The goal is the share of Sb replaced by Si at which Al2SbAs (R3m) has a lattice parameter a of 4.149 Å, to within 0.004 Å. Each run uses PBEsol in VASP. Only 0, 6.25, 12.5 and 25 % are open to calculation.

The first setting tried is 0 %. It yields 4.188 Å. The value from the first run is too high. That run used an extreme setting, so every remaining setting lies on one side. We try 12.5 % next and get 4.147 Å. That is within the tolerance, so no further run is needed. Total: two runs.